Control of the ionisation energy of AuPS4 (I-4) by thickness of a film with (100) faces

We determine, with PBEsol in GPAW 26.7.0, the thickness of a film with (100) faces at which AuPS4 (I-4) attains an ionisation energy of 5.9 eV to within 0.1 eV. All crystal structures had been relaxed with PBE prior to these calculations. The accessible settings are restricted to 6.6, 9.8, 13.1 and 16.4 Å.

A first calculation at 9.8 Å yields 5.6 eV. The result lies below the target. To find the direction, we calculate at 16.4 Å and obtain 5.4 eV.

The direction was wrong. On the opposite side, at 6.6 Å, the result is 5.9 eV. This meets the target of 5.9 eV within tolerance, ending the search after three runs.

All runs described above are listed below in the order performed.

| thickness (Å) | ionisation energy (eV) |
|---|---|
| 9.8 | 5.6 |
| 16.4 | 5.4 |
| 6.6 | 5.9 |